# Screening sheets that contain phosphorus by ionisation energy

The question: which of 10 sheets that contain phosphorus has an ionisation energy of 6.20 eV, within 0.02 eV? The ionisation energy is calculated with rev-vdW-DF2 in VASP, for one candidate at a time.

From earlier calculations we have the band gap of all candidates. The table lists them.

| candidate | form | band gap (eV) |
|---|---|---|
| AgBiP2Se6 | 2 layers | 1.255 |
| SnPHO3 | 2 layers | 3.663 |
| CdPTe3 | 2 layers | 0.564 |
| GeSnPCl | 2 layers | 1.005 |
| CdSnP2S6 | 3 layers | 1.522 |
| GePbPBr | 2 layers | 0.602 |
| B3P2N | 2 layers | 0.357 |
| CoAs2PCl2 | 2 layers | 0.208 |
| PtSnP2Se6 | 2 layers | 0.802 |
| Ge2PBr | 2 layers | 1.166 |

Among sheets that contain phosphorus, a larger band gap mostly goes with a higher ionisation energy. We use this to choose the next candidate. Our first choice is PtSnP2Se6. The calculation gives 5.55 eV. A larger band gap should bring the value up. So we try CdSnP2S6, at 1.522 eV. The result is 5.80 eV. The value falls short. We choose SnPHO3 next, since its band gap, 3.663 eV, is larger. It gives 6.19 eV. The search ends with SnPHO3, at 6.19 eV, after three runs.